## Searching among crystals of space group I4/mmm for a chosen Young's modulus

The aim is to find which of 9 crystals of space group I4/mmm has a Young's modulus of 99.0 GPa, within 10.0 GPa. The Young's modulus is calculated with PET-OMAD-S in UPET, one candidate at a time. The table below gives the mean nearest-neighbour distance of each candidate, taken from earlier calculations.

| candidate | mean nearest-neighbour distance (Å) |
|---|---|
| VW4Si10 | 2.565 |
| TaWMo10 | 2.713 |
| Ti6Ta5NbAl12 | 2.802 |
| Ti2TaNbAl4 | 2.803 |
| SnPb4Te5 | 3.191 |
| Ca | 3.853 |
| Sc2Al5Rh | 2.828 |
| HfAu2 | 2.871 |
| VSi2 | 2.527 |

The search is guided by a trend seen in earlier results for crystals of space group I4/mmm, where a larger mean nearest-neighbour distance mostly comes with a lower Young's modulus.

The search starts with Sc2Al5Rh. Its calculated Young's modulus is 171.4 GPa. To bring the value down toward the target, we move to a larger mean nearest-neighbour distance with SnPb4Te5, whose mean nearest-neighbour distance is 3.191 Å. Its result is 52.8 GPa. Since the last result is too low, HfAu2 is chosen next for its smaller mean nearest-neighbour distance of 2.871 Å. The calculation gives 101.0 GPa. The result falls within the tolerance, so this crystal is the one sought, found after three runs.